Goal: a band gap of 1.5 eV, to within 0.1 eV. The candidates are 10 crystals that contain mercury. HSE06 calculations in VASP 6.6.1 are run for one at a time. The formation energy of every candidate is known from earlier calculations. Here they are.

```
candidate           formation energy (eV/atom)
MgHgS2 (I-42d)                          −0.878
ZnHg2PbS4 (R3m)                         −0.383
HgZnTe2 (I-42d)                         −0.440
Cu2HgSnSe4 (I-42m)                      −0.394
AlHgNO (Pmma)                           −1.105
Zn3HgSe4 (Cm)                           −0.708
Cu2HgSnTe4 (Aem2)                       −0.266
Zn3HgSe4 (P-4m2)                        −0.718
HgPbSeS (P3m1)                          −0.287
MgHgS2 (R-3m)                           −0.828
```

Among crystals that contain mercury, a higher formation energy mostly goes with a smaller band gap. Earlier results show this. We use it to pick the next candidate.

Candidate one is Cu2HgSnSe4. Its calculated band gap is 0.4 eV. The value is below the target. Next is Zn3HgSe4 (P-4m2), with a lower formation energy of −0.718 eV/atom. It gives 1.5 eV. The result matches 1.5 eV within the tolerance. The search among the crystals stops here.